This search goes through 12 crystals of space group Pmm2 to find one with a shear modulus of 95.8 GPa, within 5.0 GPa. Candidates are calculated one by one with MACE-MPA-0, using MACE 0.3.16.

The table below lists the volume per atom for each candidate. These values come from earlier calculations.

| candidate | volume per atom (Å³) |
|---|---|
| HfSi2GeO8 | 9.56 |
| TaNb3N4 | 10.86 |
| ScHf2Nb | 21.36 |
| GaIn3P4 | 25.23 |
| PdPt5Si5Ge | 14.68 |
| TiNbN2 | 10.37 |
| Cu6Ag6Sn3Sb | 17.21 |
| CuRu3 | 13.38 |
| TaNb3P4 | 15.51 |
| AlCuRu2 | 13.57 |
| MnFeCoNi5 | 11.32 |
| Cu12Sn3Sb | 14.54 |

Among crystals of space group Pmm2, a larger volume per atom mostly goes with a lower shear modulus, as earlier results show. We use this to choose among the candidates.

The first candidate is TaNb3N4. Its shear modulus comes out as 151.8 GPa. This is too high, so the next candidate should have a larger volume per atom. We take Cu6Ag6Sn3Sb, whose volume per atom is 17.21 Å³. It gives 18.3 GPa. Linear estimate: a volume per atom of about 13.52 Å³. Nearest candidate left: AlCuRu2, with 13.57 Å³. Result: 75.6 GPa. From the last two results, a straight line points to a volume per atom near 12.29 Å³. MnFeCoNi5 is nearest among those left, with 11.32 Å³, and gives 97.3 GPa. This crystal meets the target of 95.8 GPa within the tolerance. The search ends here, after four runs.